The aim is to find the thickness of a film with (110) faces at which the band gap of ZnTe (zinc blende) equals 2.702 eV to within 0.030 eV. Calculations were performed with LAK in VASP 6.6.1. The structures used in these calculations had previously been relaxed with r2SCAN. The computed settings are restricted to 4.3, 8.6, 12.8 and 17.1 Å.

Starting at 12.8 Å, the calculation gives 2.271 eV. Since the result falls short of the target and one run does not indicate the direction, a second calculation was made at 17.1 Å. It yields 2.208 eV.

The value departed further from the target. The next run was therefore made at 8.6 Å, on the other side, and yields 2.390 eV. Moving on in the same direction to 4.3 Å gives 2.718 eV. The result agrees with the target of 2.702 eV within the tolerance, so no further runs were made.

All runs are summarized in the table below, in the sequence in which they were carried out.

| thickness (Å) | band gap (eV) |
|---|---|
| 12.8 | 2.271 |
| 17.1 | 2.208 |
| 8.6 | 2.390 |
| 4.3 | 2.718 |